Which of 11 crystals that contain hafnium has an effective hole mass of 2.15 mₑ, within 0.06 mₑ? The effective hole mass is calculated with PBEsol in VASP, one candidate at a time.

The band gap of the candidates, taken from earlier calculations, is listed below.

\begin{tabular}{lrr}
\hline
candidate & structure & band gap (eV) \\
\hline
Sr3HfGeO7 & I4mm & 2.7 \\
Hf2Al2O7 & C2/m & 3.4 \\
Hf2SiGeO8 & P2/c & 4.8 \\
HfTi3O8 & P2 & 2.7 \\
HfSiO4 & R-3m & 1.7 \\
BaSrHf2O6 & Cmmm & 3.5 \\
Sr2HfTiO6 & Fm-3m & 2.5 \\
BaHfS3 & cubic perovskite & 0.5 \\
Sr3Hf2SnO9 & P4/mmm & 3.0 \\
ZrHfPb2O6 & I4/m & 2.1 \\
ZrHfSi2O8 & I-4 & 4.3 \\
\hline
\end{tabular}

For crystals that contain hafnium, earlier results link a larger band gap to a larger effective hole mass in most cases, which guides the choice of candidate. The search starts with BaHfS3: 0.56 mₑ. The value is too low, so BaSrHf2O6 is tried next for its larger band gap of 3.5 eV. It gives 1.19 mₑ. Too low. Moving to a larger band gap, the next candidate is Hf2SiGeO8 (4.8 eV), which yields 2.46 mₑ. Through the last two results, a straight line meets the target near a band gap of 4.5 eV. ZrHfSi2O8, with 4.3 eV, is closest of those left and gives 1.44 mₑ. Of all four runs, the one closest to the goal was that of Hf2SiGeO8, at 2.46 mₑ. By the results so far and the guiding rule, the crystal sought should have a band gap between 4.3 eV and 4.8 eV, yet no candidate still untried lies there, and the search ends.